We look for the share of Al replaced by In that brings the Young's modulus of Al2O3 (R-3c) to 260.4 GPa, within 10.0 GPa, calculating each setting with PBEsol in the unnamed plane-wave code. Only the settings 0, 25, 50, 75 and 100 % are available, so the search is limited to these values.

Run one is at 0 %. It gives 379.6 GPa.

The value from the first run, made at the extreme setting, is too high. With only one direction left, we take 25 % next. The result is 294.6 GPa.

The last step went the right way but not far enough, so we go further, to 50 %. It gives 256.1 GPa.

This meets the target of 260.4 GPa within the tolerance. The search is complete.

The runs, interpolated, would give exactly 260.4 GPa at about 47.2 %.